# Tuning the volume per atom of Ge2SeS (Pm) by biaxial strain in the (001) plane

At which biaxial strain in the (001) plane does the volume per atom of Ge2SeS (Pm) reach 24.7 Å³, within 0.1 Å³? We answered this with calculations using rVV10 in the unnamed plane-wave code. Calculations are available only at 0, +1, +2 and +3 %, so the answer is limited to these settings.

A first calculation at 0 % yields 23.7 Å³. It is known that stretching a crystal usually gives it more volume. As the value so far is too low, the search turned to +1 %, where the result was 24.0 Å³. A linear estimate from the last two runs points to about +3.3 %. We used +3 %, as near to this as possible, and found 24.7 Å³. The target, 24.7 Å³, is thus reached within the tolerance after three runs, and the search ends.